## The maximum atomic spin moment of films with (110) faces and the search for a target value

The aim is to find which of 10 films with (110) faces has a maximum atomic spin moment of 0.48 μB, within 0.10 μB. The maximum atomic spin moment is calculated for one candidate at a time with PBEsol in VASP 6.6.1.

The mean nearest-neighbour distance of each candidate is known from earlier calculations and is listed in the table below.

\begin{tabular}{lrrr}
\hline
candidate & crystal structure & film & mean nearest-neighbour distance (Å) \\
\hline
VFe(110) & CsCl type & 12.0 Å & 2.40 \\
FeNiPt2(110) & – & 8 Å, Ni at the surface & 2.53 \\
HfCoIrSi2(110) & Cmme & 9.5 Å & 2.35 \\
CoNiPdPt(110) & P4mm & 7.5 Å & 2.52 \\
Ni(110) & fcc & 7.3 Å & 2.36 \\
Fe2RuPb(110) & Heusler & 6.5 Å & 2.60 \\
Co2Pd(110) & I4/mmm & 3.7 Å & 2.33 \\
HfCoSi(110) & half-Heusler & 4.0 Å & 2.28 \\
TbSe(110) & rock salt & 4.1 Å & 2.77 \\
Al2Fe3Rh5(110) & – & 10 Å, Al at the surface & 2.53 \\
\hline
\end{tabular}

The choice was guided by earlier results for films with (110) faces, among which those with a larger mean nearest-neighbour distance mostly also have a larger maximum atomic spin moment.

1. We start with Al2Fe3Rh5(110), which gives a maximum atomic spin moment of 3.16 μB.
2. Because this is too high, we move to a smaller mean nearest-neighbour distance and calculate HfCoSi(110), whose mean nearest-neighbour distance is 2.28 Å. This gives 0.00 μB.
3. The last two results give a linear estimate of about 2.32 Å for the mean nearest-neighbour distance. Among the candidates left, Co2Pd(110) is closest with 2.33 Å, and its result is 1.93 μB.

The closest result in this search was 0.00 μB for HfCoSi(110). Based on the rule used and on all results so far, the wanted crystal needs a mean nearest-neighbour distance between 2.28 Å and 2.33 Å, and none of the remaining candidates has one. The search therefore ends without finding it.